For BiTeCl (P6_3mc), the band gap should come to 1.69 eV, within 0.02 eV, and the task is to find the biaxial strain in the (0001) plane that does this. Calculations are made with HSE06@PBE in GPAW. All structures had first been relaxed using PBE+D3(BJ). For reference, the settings that can be run are 0, +1.5, +3 and +4.5 %. Values in between cannot be computed directly.

First run: at +3 %, the value is 1.41 eV. That is too low. With one run it is not yet clear which way to go, so a second run is made at +1.5 %. It gives 1.55 eV.

A linear estimate from the last two points puts the target near 0.0 %. I run at 0 %, the closest setting, and get 1.70 eV. The result is within the tolerance, so no further runs are needed. The search took three runs in total.